At which share of Na replaced by K does the entropy at 298 K of Na2Se (antifluorite) reach 44.4 J/(K·mol of atoms), within 0.3 J/(K·mol of atoms)? PET-OMAD-S calculations in UPET answer this. Calculations are available only at 0, 12.5, 50, 87.5 and 100 %.

At 0 %, the starting point, the result is 37.8 J/(K·mol of atoms).
A value below the target at the end of the range leaves only one direction open. The run with 50 % comes next and gives 42.6 J/(K·mol of atoms).
Right direction, not far enough: the next run is at 87.5 %, giving 44.5 J/(K·mol of atoms).
This is within the tolerance of the target, and the search ends after three runs.
Exactly 44.4 J/(K·mol of atoms) would lie at about 85.5 %, interpolated between the runs.